**Searching among crystals that contain oxygen for a target Young's modulus**

We search among 10 crystals that contain oxygen for a crystal with a Young's modulus of 219.32 GPa, within 8.00 GPa. We calculate the Young's modulus for one candidate at a time with rigid-ion Morse in LAMMPS.

The following table collects the volume per atom of each candidate as obtained in earlier calculations.

| candidate | volume per atom (Å³) |
|---|---|
| Mg3SiO5 (P4/nmm) | 10.7 |
| Li4SnO4 (Cmcm) | 10.5 |
| CaMgTi2O6 (Imm2) | 10.8 |
| Ca2SiO4 (P2_1/c) | 13.8 |
| Al2SnO5 (Pnma) | 11.4 |
| Sr2TiSnO6 (Fm-3m) | 12.7 |
| TiO2 (Pbcn) | 10.4 |
| CaSnO3 (R-3) | 13.4 |
| Si3GeO8 (P2/m) | 8.6 |
| Sr3ZrTi2O9 (P4/mmm) | 12.9 |

The choice of candidates follows a trend seen in earlier results for crystals that contain oxygen. In these, a larger volume per atom usually comes with a lower Young's modulus.

Our first calculation, for Li4SnO4, gives 97.67 GPa. To bring the value up, we move to Si3GeO8, which has a smaller volume per atom (8.6 Å³). Its result is 375.46 GPa. The value exceeds the target. We therefore choose TiO2, whose volume per atom is larger at 10.4 Å³, and obtain 286.97 GPa. The results to date and the search rule narrow the volume per atom of the wanted crystal to the range from 10.4 Å³ to 10.5 Å³. No candidate that we have not yet tried falls within it, so the search stops after three runs. The closest value comes from TiO2, at 286.97 GPa.